Calculations with PBEsol in VASP 6.6.1 are used to find the biaxial strain in the (001) plane at which the band gap of Ge5SnN8 (Pm) is 1.57 eV, within 0.01 eV. Runs can be performed at -1.2, 0, +1.2 and +2.4 % and at no other settings.

The initial run is made at +2.4 % and yields 1.33 eV. The search began at an extreme of the available settings. The value obtained there was too low, which leaves only settings on one side. Of these, +1.2 % is taken next and gives 1.48 eV. The straight line through the two most recent results meets the target at roughly +0.5 %. At 0 %, the nearest setting that can be used, the calculation gives 1.57 eV. At 0 %, the value of 1.57 eV falls within the tolerance, which concludes the search after three runs.